### Which pressure gives Li2CuAgS2 (P-6m2) the wanted density?

The aim is a density of 5.2 g/cm³ for Li2CuAgS2 (P-6m2), within 0.1 g/cm³, by changing the pressure. Each setting was calculated with PBEsol, using VASP 6.6.1. Since the calculations can only be done at 0, 4, 8 and 12 GPa, the question really comes down to which of these settings gets closest.

A first run at 0 GPa gives 4.4 g/cm³. The current result is too low, and pressure raises the density. Putting those two together, the next setting to try was 4 GPa. It gave 4.8 g/cm³. The last two points, joined by a straight line, hit the target at about 8.0 GPa. The nearest setting to that is 8 GPa, which comes out at 5.0 g/cm³. A linear estimate from the last two runs suggests 12.0 GPa. I ran the nearest available setting, 12 GPa, and got 5.3 g/cm³. That is within the tolerance, so the search stops here.